**Crystals that contain aluminium: search by Young's modulus**

We search 9 crystals that contain aluminium for one with a Young's modulus of 341.26 GPa, within 10.00 GPa, and calculate each candidate in turn with r2SCAN+rVV10 in VASP 6.6.1.

We start from the volume per atom of each candidate, which earlier calculations provide. These values appear in the table below.

```
candidate,structure,volume per atom (Å³)
Al3SbAs2,I-4m2,24.80
AlSb,zinc blende,29.32
AlGaTl2Se4,I-42m,25.93
AlGa2SbP2,P3m1,22.80
YSc2AlN4,P2/m,11.55
Al3Ir,Cu3Au type,14.14
Al2In2SbP3,Pm,24.88
Al2Ru,I4/mmm,13.66
AlRu2W,Heusler,14.08
```

Among crystals that contain aluminium, a larger volume per atom mostly goes with a lower Young's modulus, according to earlier results. This guides which candidate we try.

The first candidate is Al3SbAs2, and its Young's modulus comes out as 99.48 GPa.

The result is too low. Next comes YSc2AlN4, whose volume per atom is smaller at 11.55 Å³, and it yields 342.21 GPa.

That makes this crystal the one we want, and we stop here.